Tuning the lattice parameter c of GaIn3Se4 (I-42m) through the share of In replaced by Al

This section asks which share of In replaced by Al gives GaIn3Se4 (I-42m) a lattice parameter c of 6.146 Å, within 0.030 Å. Each run is a PET-OMat-S calculation in UPET. We can run calculations at 0, 33.3, 66.7 and 100 %, and at no other settings.

The first run, at 33.3 %, gives 6.595 Å.

Since the result is too high and the direction is not yet known, a second run at 66.7 % is needed. It yields 6.264 Å.

We are heading in the right direction but are not there yet. A run at 100 %, further along, gives 6.150 Å.

That is within the tolerance, so the search stops here.